Finding a crystal with a specified bulk modulus among crystals that contain fluorine

The goal is a crystal with a bulk modulus of 95.52 GPa, within 2.00 GPa. The candidates are 9 crystals that contain fluorine. We compute them one after another with PBE in the unnamed code. For each candidate, the volume per atom is known from previous calculations. These values are shown below.

```
candidate   structure  volume per atom (Å³)
Cs2RbF3        I4/mmm                  27.1
NiSnPF         P4/mmm                  17.4
KGaF4           I-4m2                  17.3
MnAl2FeF10       C2/m                  12.5
BaClF          P4/nmm                  24.0
Ag3Br2F         P-3m1                  21.1
SrCa2F6        I4/mmm                  14.9
SrClF          P4/nmm                  20.4
Cr2F5            C2/c                  13.4
```

In earlier results for crystals that contain fluorine, a larger volume per atom usually accompanies a lower bulk modulus. Candidates are chosen with this in mind.

We compute Cs2RbF3 first and obtain 21.38 GPa. This falls short of the target. The next candidate has a smaller volume per atom. We choose Cr2F5, with 13.4 Å³, which yields 41.69 GPa. Since the value is below the target, we try MnAl2FeF10, with a smaller volume per atom of 12.5 Å³. This gives 96.19 GPa. It matches 95.52 GPa within the tolerance. The search ends after three runs.